## Finding the biaxial strain in the (001) plane that gives In2Si2O7 (C2/m) the wanted density

We looked for the biaxial strain in the (001) plane at which the density of In2Si2O7 (C2/m) comes to 4.85 g/cm³, give or take 0.01 g/cm³. All runs were done with PBE in SIESTA 5.4.2. Runs exist for -1, 0, +1 and +2 % and for no other settings.

We start at 0 %, which gives 4.80 g/cm³. So far the result is too low. We know that stretching a crystal usually lowers its density, so the search moves to -1 %. That run gives 4.85 g/cm³. It is within the tolerance, so the search is done after two runs.